Search over the pressure for a desired lattice parameter a of NiAgAsBr (R3m)

The question here is at which pressure the lattice parameter a of NiAgAsBr (R3m) reaches 3.45 Å, within 0.01 Å. We answer it with MACE-MPA-0 calculations in MACE. The available settings for this search are 0, 1.5, 3, 4.5 and 6 GPa, so the answer has to be taken from these alone.

A first calculation at 0 GPa gives a value of 3.63 Å.

Because pressure usually shortens the lattice parameters, a result that is too high tells us which side of the range to try next. We therefore choose 1.5 GPa and obtain 3.57 Å.

From a straight line through the latest two values, the target falls at roughly 4.5 GPa. Running the nearest setting, 4.5 GPa, gives 3.49 Å.

A straight line through the last two runs reaches the target at about 6.0 GPa. The nearest available setting is 6 GPa, which gives 3.45 Å.

Since this matches the target of 3.45 Å within the tolerance, no further runs are needed.